The aim of this search is the pressure that brings the mean nearest-neighbour distance of BaGeO3 (cubic perovskite) to 2.083 Å within 0.001 Å. All runs use LDA in ABINIT 10.8.3. Runs are possible only at 0, 2, 4 and 8 GPa, so the answer has to come from these settings.

I started at 0 GPa, which gives 2.097 Å. The value so far was too high. Since pressure usually brings the atoms closer together, I moved to 4 GPa, on the side this points to, and obtained 2.083 Å. This is within the tolerance, so I stopped the search after two runs.